At which share of Si replaced by Sn does the Young's modulus of Si3Ge3N8 (R-3m) reach 418 GPa, within 10 GPa? Calculations with PET-OMAD-S in UPET 0.3.1 are used to answer this. Calculations are available at 0, 33.3, 66.7 and 100 % and at no other settings.

A first calculation is made at 66.7 % and returns 342 GPa. This is too low. Since a single run does not show in which direction to move, a second run is made at 0 %. It gives 501 GPa.

A linear estimate from the last two results puts the target near 35 %. The closest setting that can be used is 33.3 %, where the result is 422 GPa. Here the result agrees with the target of 418 GPa to within the tolerance, and the search closes after three runs.

All runs described above are collected in the following table, in the order in which they were carried out.

\begin{tabular}{lr}
\hline
share replaced (\%) & Young's modulus (GPa) \\
\hline
66.7 & 342 \\
0 & 501 \\
33.3 & 422 \\
\hline
\end{tabular}